The goal is a mean nearest-neighbour distance of 3.6225 Å for CsAu (CsCl type), within 0.0010 Å, by adjusting the biaxial strain in the (001) plane. The runs below were done with PBEsol in VASP 6.6.1. Only the following settings can be run: -1, -0.5, 0, +0.5 and +1 %.

The first calculation is at 0 % and yields 3.6101 Å. Here it helps to recall that stretching a crystal usually moves its atoms apart. The value is currently too low, so the next run uses +0.5 % and gives 3.6160 Å.

Fitting a straight line to the last two runs gives roughly +1.05 %. Taking the nearest available setting, +1 %, the result is 3.6221 Å. This result is close enough to 3.6225 Å, and the search ends after three runs.